Objective: find the pressure at which the density of CoPtO2 (R-3m) reaches 11.665 g/cm³ within 0.010 g/cm³. Each run is an r2SCAN calculation in the unnamed code. Runs are available only at the following settings: 0, 1.5, 3 and 4.5 GPa.

The first run is made at 4.5 GPa and gives 11.801 g/cm³.
As pressure raises the density, a value that is too high indicates on which side to continue. The next run uses 3 GPa and yields 11.736 g/cm³.
Assuming a linear dependence between the last two runs gives 1.4 GPa. The closest setting available, 1.5 GPa, yields 11.670 g/cm³.
This value lies within the tolerance around the target of 11.665 g/cm³, so the search stops here.